The target was an electron affinity of 4.492 eV, with a tolerance of 0.060 eV, and the candidates were 14 sheets that contain selenium. Each run used r2SCAN in VASP and covered a single candidate. All crystal structures had been relaxed beforehand with PBE+D3(BJ).

Before the search, we gathered the band gap of each candidate from earlier calculations:

```
candidate	form	band gap (eV)
Sb2Se3	2 layers	0.9
WSe2	4 layers	1.1
TiSn2Se6	single layer	0.0
WMoSe4	single layer	1.6
MoSeS	single layer	1.8
InSe	turned 180°, Se over In	1.5
MoSe2	parallel, Se over Se	1.5
Sb4Te5Se	2 layers	0.5
WMoTeSe3	2 layers	1.0
ZrSnSe3S	single layer	1.1
GaSe	3 layers	1.7
Pt5Se8S2	2 layers	0.4
ZrHf2Se3S3	single layer	1.0
HfSe2	4 layers	0.7
```

Among sheets that contain selenium, earlier results showed that the electron affinity was mostly smaller where the band gap was larger. The search followed this trend.

A first run was made for ZrSnSe3S, giving 5.238 eV. Being too high, the result led to the choice of GaSe, a crystal with a larger band gap of 1.7 eV, which yielded 3.877 eV. The last value fell short of the target, so InSe, with its smaller band gap of 1.5 eV, was calculated next, giving 4.471 eV. The result was within the tolerance of the target, which identified this crystal as the one sought.